This entry searches 13 films with (100) faces for an ionisation energy of 4.813 eV, within 0.070 eV. Each candidate is calculated in turn with PBEsol in VASP 6.6.1.

For each candidate, the mean nearest-neighbour distance is known from earlier calculations. The values follow.

\begin{tabular}{lrrr}
\hline
candidate & crystal structure & film & mean nearest-neighbour distance (Å) \\
\hline
Cd2TeSe(100) & P4/nmm & 4.2 Å & 2.6715 \\
Li3AlGa2O6(100) & C2/m & 12.6 Å & 1.8712 \\
TiO2(100) & C2/m & 11.6 Å & 1.8441 \\
Ga2InP3(100) & Imm2 & 7.9 Å & 2.3656 \\
Hf2N2O(100) & C2/m & 11.1 Å & 2.0692 \\
TiGeO4(100) & I-4m2 & 5.6 Å & 1.8253 \\
YSc2InN4(100) & I-4m2 & 9.3 Å & 2.2114 \\
BaSrHfTiO6(100) & I-4 & 8.5 Å & 2.0512 \\
Ga2In3SbAs4(100) & Imm2 & 6.4 Å & 2.5567 \\
Zn6TeSe3S2(100) & C2 & 17.9 Å & 2.3622 \\
TeO2(100) & P4\_32\_12 & 9.6 Å & 1.8976 \\
SrLaGaO4(100) & I4mm & 5.8 Å & 2.0761 \\
BaSrTiSnO6(100) & I-4 & 8.5 Å & 2.0503 \\
\hline
\end{tabular}

The choice is guided by earlier results for films with (100) faces. In these, a larger mean nearest-neighbour distance mostly comes with a lower ionisation energy.

The first candidate is SrLaGaO4(100). Its ionisation energy comes out at 4.303 eV.

This is too low. A crystal with a smaller mean nearest-neighbour distance is next: TeO2(100), with 1.8976 Å. It gives 5.693 eV.

By a straight line through the last two results, the target lies at a mean nearest-neighbour distance of about 2.0106 Å. Among those not yet calculated, BaSrTiSnO6(100) is closest, with 2.0503 Å. Its result is 6.054 eV.

The result for BaSrTiSnO6(100) moved away from the target, against the rule of thumb. The mean nearest-neighbour distance is not all that counts. With the result above the target, the next choice is Hf2N2O(100), which has a larger mean nearest-neighbour distance of 2.0692 Å. Its result is 4.785 eV.

This crystal is the match. The search took four runs.